The goal: among 15 films with (010) faces that contain boron, find a work function of 4.58 eV. Within 0.05 eV is fine. The work function comes from PBEsol, run in GPAW, candidate by candidate.

Earlier calculations gave the mean nearest-neighbour distance for every candidate. The table lists them.

<table>
<tr><th>candidate</th><th>crystal structure</th><th>film</th><th>mean nearest-neighbour distance (Å)</th></tr>
<tr><td>FeCoB(010)</td><td>Ima2</td><td>5.0 Å</td><td>1.99</td></tr>
<tr><td>CrFeB2(010)</td><td>Pmc2_1</td><td>12.2 Å</td><td>1.93</td></tr>
<tr><td>FeB4(010)</td><td>Pnnm</td><td>13.2 Å</td><td>1.74</td></tr>
<tr><td>Fe3Co2Ni5B10(010)</td><td>–</td><td>7 Å, Co at the surface</td><td>1.92</td></tr>
<tr><td>FeNiB2(010)</td><td>Pmn2_1</td><td>15.3 Å</td><td>1.95</td></tr>
<tr><td>Mn2Fe3Ni5B10(010)</td><td>–</td><td>7 Å, Mn at the surface</td><td>1.92</td></tr>
<tr><td>AlB2AsP2(010)</td><td>Imm2</td><td>6.9 Å</td><td>2.05</td></tr>
<tr><td>AlB3As2P2(010)</td><td>Cm</td><td>5.1 Å</td><td>2.02</td></tr>
<tr><td>TaNbB2(010)</td><td>Amm2</td><td>4.9 Å</td><td>2.06</td></tr>
<tr><td>CuRuBC(010)</td><td>Amm2</td><td>5.3 Å</td><td>1.86</td></tr>
<tr><td>FeCoB2(010)</td><td>Pmc2_1</td><td>3.9 Å</td><td>1.86</td></tr>
<tr><td>Fe3Ni5Pd2B10(010)</td><td>–</td><td>7 Å, Pd at the surface</td><td>1.92</td></tr>
<tr><td>FeB(010)</td><td>Pnma</td><td>8.8 Å</td><td>1.93</td></tr>
<tr><td>MnFeB2(010)</td><td>Pmc2_1</td><td>4.0 Å</td><td>1.87</td></tr>
<tr><td>Mn2GaB(010)</td><td>Pmn2_1</td><td>6.5 Å</td><td>2.09</td></tr>
</table>

Earlier results on films with (010) faces that contain boron tell us something. Mean nearest-neighbour distances and work functions mostly move in opposite directions there. A larger mean nearest-neighbour distance points to a smaller work function. That guides the search.

We start with FeCoB(010). Its work function comes out at 3.98 eV. The value is too low, so we move to a smaller mean nearest-neighbour distance. We take CuRuBC(010) (1.86 Å) and get 5.06 eV. The value is too high, so we move to a larger mean nearest-neighbour distance. We take FeNiB2(010) (1.95 Å) and get 4.56 eV. So this is the crystal we were looking for.